The question was which of 11 films that contain nickel had a maximum atomic spin moment of 2.75 μB, within 0.08 μB. It was answered by PBEsol calculations in FLEUR, one candidate after another.

Before the search, the density of states near the Fermi level of each candidate was already known from earlier calculations:

```
candidate,crystal structure,film,DOS within 0.2 eV of the Fermi level (states/eV per atom)
Ni3Pd2(001),–,"9 Å, Pd at the surface",1.5
FeNi2(001),P2/m,18.1 Å,1.0
Fe2CoNi(110),Pmmm,8.1 Å,1.1
CoNiRu2(110),Pmmm,4.2 Å,1.3
Fe3Ni5Ru2(101),–,"10 Å, Ru at the surface",1.2
CoNi2Cu2Rh(100),–,"12 Å, Rh at the surface",1.1
FeCoNi(0001),–,"12 Å, Fe at the surface",1.4
FeNi2Ru(001),–,"9 Å, Ru at the surface",1.3
FeCoNi2(110),Pmmm,6.0 Å,0.9
Ni2Pd(100),Immm,6.5 Å,1.8
NiAuPd2(110),–,"8 Å, Au at the surface",1.4
```

The choice of the next candidate was guided by earlier results for films that contain nickel: in these, a higher density of states near the Fermi level was mostly found together with a smaller maximum atomic spin moment.

The first calculation, for NiAuPd2(110), gave a maximum atomic spin moment of 0.82 μB.

Being too low, this pointed to a crystal with a lower density of states near the Fermi level. The choice was FeCoNi2(110), with 0.9 states/eV per atom, and it gave 2.79 μB.

The search ended here, since this crystal was the one being looked for.